Searching crystals of space group R3m for a target maximum zone-centre phonon frequency without LO shift

The search asks which of 15 crystals of space group R3m has a maximum zone-centre phonon frequency without LO shift of 338.0 cm⁻¹, within 10.0 cm⁻¹. The maximum zone-centre phonon frequency without LO shift is calculated with GFN1-xTB in tblite 0.8.0, one candidate at a time.

Earlier calculations supply the mean nearest-neighbour distance of the candidates, and the table below gathers these values.

| candidate | mean nearest-neighbour distance (Å) |
|---|---|
| Al3Ga2As5 | 2.4378 |
| Si7Ge3 | 2.4359 |
| Al4GaAsP4 | 2.3985 |
| AlIn4P5 | 2.5232 |
| Ga5SbAs3P | 2.4909 |
| Al3GaBiAs3 | 2.5162 |
| Ge5Sn4Pb | 2.5959 |
| In5B2As3P4 | 2.3598 |
| NbMoS4 | 2.4468 |
| Si3Sn | 2.4370 |
| In5SbAsP3 | 2.6096 |
| Al5Ga2Sb2As5 | 2.4624 |
| InB3P4 | 2.0308 |
| Ga4InAs5 | 2.4837 |
| In7As6P | 2.6196 |

In earlier results for crystals of space group R3m, a lower maximum zone-centre phonon frequency without LO shift mostly appears together with a larger mean nearest-neighbour distance, and the search used this relation to decide which candidates to calculate.

The search starts with AlIn4P5, whose maximum zone-centre phonon frequency without LO shift comes out at 370.1 cm⁻¹. Since the value lies above the target, the search moves to a larger mean nearest-neighbour distance and takes In5SbAsP3 (2.6096 Å), which yields 341.2 cm⁻¹. With this the search ended, since this crystal meets the target of 338.0 cm⁻¹, after two runs in total.